The question is at which biaxial strain in the (100) plane the density of ZrTiO4 (Cmmm) reaches 4.981 g/cm³, within 0.010 g/cm³. We answer it with LDA calculations in SIESTA. For this question, only the settings -1.6, -0.8, 0, +0.8 and +1.6 % are open to us in the runs.

The first run, at -0.8 %, gives 5.048 g/cm³. Known from physics: stretching a crystal usually lowers its density. With the current value too high, the search moves to 0 % and obtains 4.985 g/cm³. Since this value is within the tolerance, we stop here, after two runs.